Candidates: 9 crystals that contain aluminium. Wanted: a band gap of 1.03 eV, allowing 0.10 eV. Each is calculated in turn with HSE06@PBE in GPAW. All crystal structures had first been relaxed with PBEsol. The table gives the mean atomic mass of every candidate, already known before the search.

| candidate | mean atomic mass (u) |
|---|---|
| Al2GaInN4 (P4/mmm) | 37 |
| Zn2AlInO5 (P6_3/mmc) | 39 |
| CsAlF4 (P4/mmm) | 39 |
| Al2BN3 (I-4m2) | 18 |
| Al4GaAs4P (I-4) | 51 |
| Al2GaInP4 (Amm2) | 45 |
| AlIn3N4 (Pm) | 53 |
| AlBPN (P3m1) | 21 |
| AlGa6SbAs6 (Cm) | 73 |

Guide for the search: among crystals that contain aluminium, the mean atomic mass and the band gap have mostly moved in opposite directions in earlier results, a higher mean atomic mass going with a smaller band gap.

The first crystal calculated is Al4GaAs4P, giving 2.10 eV.

Going to a higher mean atomic mass because the value is too high: AlIn3N4, mean atomic mass 53 u, result 1.39 eV.

That is above the target. Moved to a higher mean atomic mass with AlGa6SbAs6, at 73 u. Result: 1.00 eV.

This crystal meets the target of 1.03 eV. Search ended after three runs.